**Finding a crystal with a given formation energy among crystals that contain neodymium**

One candidate at a time, the formation energy is calculated with PBEsol in VASP 6.6.1 until one of 10 crystals that contain neodymium gives -0.5332 eV/atom within 0.1000 eV/atom. Mean nearest-neighbour distance of each candidate, from earlier calculations:

```
candidate  structure  mean nearest-neighbour distance (Å)
Nd2Se3         P-3m1                                2.894
Nd2SeO2        P-3m1                                2.457
Nd2S3          P-3m1                                2.766
Nd2AlGaO6        R-3                                1.989
Nd2Zr2O7       Fd-3m                                2.143
Nd3InN         Pm-3m                                2.643
LiNdMgHg       F-43m                                3.122
NdAgSn        P6_3mc                                2.912
Nd2FeNiO6     P4/mmm                                2.022
NdGaO3          R-3c                                2.038
```

The choice of candidate relies on earlier results for crystals that contain neodymium, in which a larger mean nearest-neighbour distance mostly came with a higher formation energy.

The first candidate, Nd3InN, gives -0.8900 eV/atom. Since the value is below the target, Nd2S3 follows, with its larger mean nearest-neighbour distance of 2.766 Å. It gives -1.9732 eV/atom. Nd2S3 does not follow the rule of thumb: its result is further from the target. Other factors besides the mean nearest-neighbour distance play a part. Being below the target, this result points to a crystal with a larger mean nearest-neighbour distance. NdAgSn, whose mean nearest-neighbour distance is 2.912 Å, gives -0.6008 eV/atom. The target was -0.5332 eV/atom, and this crystal meets it. Search stopped after three runs.